In this example we ask at which biaxial strain in the (110) plane the volume per atom of KLaSn2O6 (P4/mmm) reaches 14.120 Å³, within 0.030 Å³. We answer the question with calculations using PBE in GPAW 26.7.0. In the present case, a calculation can be run at -1, 0, +1 and +2 % only.

We begin at 0 % and obtain 13.775 Å³. The current value is too low. From physics we expect the following: stretching a crystal usually gives it more volume. Following this, we continue with +1 % and obtain 13.955 Å³. Assuming a straight line through the two most recent points, we expect the target at about +1.9 %. The run at +2 %, the nearest available setting, gives 14.138 Å³. Since this value is close enough to the target of 14.120 Å³, the search is complete. It took three runs.